The question is at which biaxial strain in the (0001) plane the strain normal to the plane of MoSeS (P-6m2) reaches 1.031 %, within 0.090 %. Calculations with LDA in CP2K are used to answer it. No settings other than -2, -1, +1 and +2 % could be computed in this series.

A first calculation was made at +1 %. It gave -0.451 %.

Since the value so far is too low and a crystal that is stretched in a plane usually gets thinner across it, the search continued with -1 %. This run gave 0.457 %.

According to a linear estimate based on the last two runs, the target lies at about -2.3 %. The nearest possible setting is -2 %, and it gave 0.975 %.

This result falls within the accepted tolerance around the target of 1.031 %. No further setting was tested.